At which thickness of a film with (100) faces does the density of states near the Fermi level of RuB2 (Pmmn) come to 0.305 states/eV per atom, within 0.006 states/eV per atom? Calculations with PBEsol in CP2K answer this. No values are stored for settings other than 4.3, 5.7, 7.1 and 8.6 Å.

Starting at 8.6 Å gives a value of 0.287 states/eV per atom.

Starting from an end of the range produced a value that was too low, so all remaining candidates lie on one side. Next in line is 7.1 Å, with a result of 0.303 states/eV per atom. This is within the tolerance, so the search ends here.